We look for a crystal with a lattice parameter a of 4.4002 Å, allowing 0.0500 Å, among 10 crystals of the NiAs type. One candidate at a time is calculated with MACE-MPA-0 in MACE.

Each candidate's mean atomic mass is known from the start and appears in the following table.

| candidate | mean atomic mass (u) |
|---|---|
| LaP | 84.9 |
| MoAs | 85.4 |
| CdTe | 120.0 |
| NiS | 45.4 |
| NbTe | 110.3 |
| PtSb | 158.4 |
| LaTe | 133.3 |
| MoS | 64.0 |
| AlN | 20.5 |
| NiBi | 133.8 |

To choose among the candidates, we use what earlier results for crystals of the NiAs type show: a higher mean atomic mass mostly comes with a larger lattice parameter a.

For CdTe, the first candidate, the calculated lattice parameter a is 4.3331 Å. The value is too low. A higher mean atomic mass should help, so LaTe (133.3 u) is next. Its result is 4.3791 Å. This crystal meets the target of 4.4002 Å, and the search stops after two runs.